Among 10 crystals of space group Cm, which one has a formation energy of -0.944 eV/atom, within 0.060 eV/atom? PBEsol calculations in SIESTA are run for one candidate at a time.

The mean atomic mass of each candidate is already known:

```
candidate	mean atomic mass (u)
ZnGeO3	37
ZrSiGeN4	35
Al3Ga2Sb4As	78
SiGe4Sn3C2	70
GaIn3O6	51
AlGaIn2Sb3As	96
YScGaN3	41
Mg2ZnCd5O8	50
FePd3B4	52
AlIn4As5	86
```

Among crystals of space group Cm, those with a higher mean atomic mass mostly have a higher formation energy. The search uses this.

FePd3B4 is calculated first. It gives -0.116 eV/atom. This is too high. The next candidate is ZrSiGeN4, whose mean atomic mass is lower, at 35 u. It gives -0.922 eV/atom. This crystal meets the target. Done.